The strain along [001] under uniaxial stress at which AlIn2SbAs2 (Imm2) attains a given mean nearest-neighbour distance

For AlIn2SbAs2 (Imm2), the aim is a mean nearest-neighbour distance of 2.609 Å, within 0.001 Å, by adjusting the strain along [001] under uniaxial stress. Each run is calculated with r2SCAN in GPAW 26.7.0. No settings other than -1.2, 0, +1.2 and +2.4 % were accessible to the calculations.

A first calculation at 0 % gives 2.603 Å.
It is known that stretching a crystal usually moves its atoms apart. As the current value is too low, the next run uses +2.4 % and gives 2.609 Å.
With this value inside the tolerance, no further runs are needed.